### Surface energy screening of films with (10-10) faces against a target value

Among 12 films with (10-10) faces, one is sought whose surface energy equals 1.183 J/m² to within 0.100 J/m². Calculations with PBE in GPAW are made for a single candidate at a time.

The mean nearest-neighbour distance of each candidate is known from earlier calculations and is listed below.

| candidate | crystal structure | film | mean nearest-neighbour distance (Å) |
|---|---|---|---|
| TaVC2(10-10) | R-3m | 3.6 Å | 2.04 |
| CdS(10-10) | wurtzite | 14.6 Å | 2.52 |
| Pt2B(10-10) | P6_3/mmc | 7.6 Å | 2.14 |
| GaSb(10-10) | wurtzite | 7.6 Å | 2.65 |
| TiWN2(10-10) | P-3m1 | 4.9 Å | 2.05 |
| Zr2CN(10-10) | R-3m | 4.7 Å | 2.12 |
| ZnSe(10-10) | wurtzite | 3.5 Å | 2.40 |
| Al2In(10-10) | CdI2 type | 15.9 Å | 2.86 |
| AlN(10-10) | wurtzite | 8.1 Å | 1.84 |
| ScAl3O6(10-10) | P-3m1 | 10.9 Å | 1.88 |
| BaCu(10-10) | P6_3/mmc | 11.7 Å | 2.87 |
| Li3Bi(10-10) | P6_3/mmc | 8.3 Å | 2.66 |

For films with (10-10) faces, previous results indicate that the surface energy is mostly lower where the mean nearest-neighbour distance is larger, and the search makes use of this.

1. First to be calculated is CdS(10-10), with a surface energy of 0.326 J/m².
2. The value falls short of the target, so the next candidate should have a smaller mean nearest-neighbour distance. Zr2CN(10-10), at 2.12 Å, gives 3.110 J/m².
3. A straight line through the two most recent results gives an estimated mean nearest-neighbour distance of 2.40 Å for the target. ZnSe(10-10), whose mean nearest-neighbour distance of 2.40 Å is the nearest available, gives 0.222 J/m².
4. The result lies below the target. The next choice, Pt2B(10-10), has a smaller mean nearest-neighbour distance of 2.14 Å and gives 1.152 J/m².

This meets the target of 1.183 J/m² to within tolerance, and the search among the crystals ends.